Sought: the share of S replaced by As at which MoS2 (R3m) has a maximum gap near the Fermi level of 0.770 eV, within 0.020 eV. Calculations with rVV10 in the unnamed plane-wave code. Calculations can be run at 0, 3.12, 5.56 and 12.5 % and at no other settings.

At 5.56 %: 0.680 eV.

The result is too low, but a single run does not give the direction. At 3.12 %: 0.759 eV. That matches 0.770 eV within tolerance, and the search stops here, after two runs.